## Strain along [001] under uniaxial stress needed for a chosen minimum direct gap in LiF (rock salt)

The aim here is to find the strain along [001] under uniaxial stress at which LiF (rock salt) has a minimum direct gap of 13.330 eV, give or take 0.010 eV. Each run uses G0W0@PBEsol in VASP 6.6.1. For the record, PBEsol was used to relax the crystal structures before these values were calculated. The available settings are limited to 0, +1, +2 and +3 %.

We start at 0 %, which gives 13.556 eV. Run one used an extreme setting, and its value was too high. That leaves settings on one side only, and +2 % comes next, giving 13.409 eV. Using a straight line through the two latest runs, the estimate is about +3.1 %. The nearest setting available is +3 %. Result: 13.327 eV. This result is within tolerance, and the search is done.